Share of N replaced by As as a control on the mean nearest-neighbour distance of GaN (zinc blende)

This exercise finds the share of N replaced by As giving GaN (zinc blende) a mean nearest-neighbour distance of 2.06 Å, within 0.03 Å. All runs are PBEsol calculations in VASP 6.6.1. The choice of settings is limited to 0, 33.3, 66.7 and 100 %.

Starting at 66.7 % gives 2.24 Å. Too high, but a single point does not tell the direction. The second run, at 33.3 %, gives 2.07 Å. The value is close enough to the target, so the search ends after two runs.